Choosing the thickness of a film with (100) faces for a target band gap in ZnHgSe2 (Pna2_1)

We want to know at what thickness of a film with (100) faces the band gap of ZnHgSe2 (Pna2_1) comes to 1.07 eV, give or take 0.04 eV. To find out, we run BLYP+D3 in SIESTA. All structures used here were first relaxed with HSE06. Runs can only be done at the following settings: 3.6, 7.2, 10.7 and 14.3 Å.

The first run, at 7.2 Å, gives 1.30 eV. The value is above the target, but from a single run we cannot tell the direction. A second run at 14.3 Å gives 0.88 eV.

Since the target falls between the runs at 7.2 Å and 14.3 Å, the next run is at 10.7 Å, between the two. The result is 1.05 eV. The result lies within the tolerance, which completes the search.